Using GPAW and LDA, the effective hole mass is calculated for candidates from a set of 10 crystals that contain zinc, one at a time, until a value within 0.1 mₑ of 1.9 mₑ is found. The candidates and their minimum direct gap, as obtained in earlier calculations:

```
candidate        structure  minimum direct gap (eV)
MgZnTe2               P3m1                     1.29
Cs2Zn2Sb2SeS5           Cm                     0.96
ZnCd3Te2Se2           Cmm2                     0.42
MgZnSi2O6               R3                     5.01
MgZnGe2O6               R3                     3.29
MgZn2CdO4             P3m1                     0.56
ZnTe           zinc blende                     1.34
MgZn2Te3              P3m1                     1.37
ZnCu2SiSe4           I-42m                     0.42
MgZnSn2O6               R3                     2.30
```

For crystals that contain zinc, earlier results indicate that minimum direct gap and effective hole mass mostly rise together: a larger minimum direct gap goes with a larger effective hole mass. This relation is used to select candidates.

Candidate 1: MgZnTe2. Calculated effective hole mass: 0.3 mₑ. Since the value falls short of the target, the search moves to a larger minimum direct gap. MgZnGe2O6, at 3.29 eV, gives 2.1 mₑ. Since the value exceeds the target, the search moves to a smaller minimum direct gap. MgZnSn2O6, at 2.30 eV, gives 1.9 mₑ. The search is complete: the crystal sought has been identified after three runs.